# Searching over the strain along [0001] under uniaxial stress for a wanted minimum direct gap of Al2B3N5 (R3m)

At which strain along [0001] under uniaxial stress does the minimum direct gap of Al2B3N5 (R3m) reach 3.805 eV? We allow a tolerance of 0.020 eV and find the answer with PBE calculations in CP2K 2026.2. Before these calculations, the crystal structures had been relaxed with PBEsol. We cannot choose any setting we like here. The only ones we can run are -1.5, 0, +1.5 and +3 %.

Our first calculation is at 0 %, and the result is 3.679 eV. We are too low so far. A single run does not show which way to go, so a second run at +1.5 % is needed. It gives 3.544 eV. A linear estimate from the last two runs puts the target at about -1.4 %. The nearest setting we can use is -1.5 %, which gives 3.807 eV. Because this is within the tolerance, the search is finished after three runs.

For reference, here are all the runs from this example, listed in the order they were made.

```
strain (%)  minimum direct gap (eV)
0                             3.679
1.5                           3.544
-1.5                          3.807
```